At which shear strain ε_xy does the shortest interatomic distance of TlCl (CsCl type) reach 3.247 Å, within 0.002 Å? Calculations with PBEsol in the unnamed plane-wave code answer this. Runs can only be done at 0, +0.29, +0.57, +0.86, +1.14, +1.43, +1.71 and +2 %. Nothing in between is available.

The first run, at 0 %, gives 3.264 Å. With the first run at an extreme setting giving too high a value, there was only one way to go, and +0.57 % was run next, giving 3.252 Å. From a linear estimate through the last two points, the target lies near +0.81 %. The closest available setting, +0.86 %, yields 3.246 Å. This lies within the tolerance, and the search ends.